Finding a crystal with a chosen lattice parameter a among crystals of space group Pm-3n that contain molybdenum

Search over 8 crystals of space group Pm-3n that contain molybdenum for a lattice parameter a of 4.911 Å, within 0.003 Å. One PET-OMAD-S calculation per candidate, run in UPET.

The mean atomic mass is already known for every candidate:

```
candidate,mean atomic mass (u)
Mo3Si,79
PtMo3,121
AlMo3,79
Mo3Sn,102
AgMo3,99
Mo3Ge,90
GaMo3,89
OsMo3,120
```

Among crystals of space group Pm-3n that contain molybdenum, a higher mean atomic mass has mostly gone with a larger lattice parameter a in earlier results. The search uses this to pick candidates.

1. Starting with OsMo3: 4.942 Å.
2. Above target. Next is Mo3Sn, with a lower mean atomic mass of 102 u: 5.061 Å.
3. Mo3Sn does not follow the trend in mean atomic mass and moves away from the target. Proceeding with the remaining candidates. To bring the value down, Mo3Si is chosen for its lower mean atomic mass (79 u). Result: 4.860 Å.
4. Linear estimate: target near mean atomic mass 85 u. GaMo3, at 89 u, is closest among those left and gives 4.910 Å.

This crystal matches the target within the tolerance, which ends the search after four runs.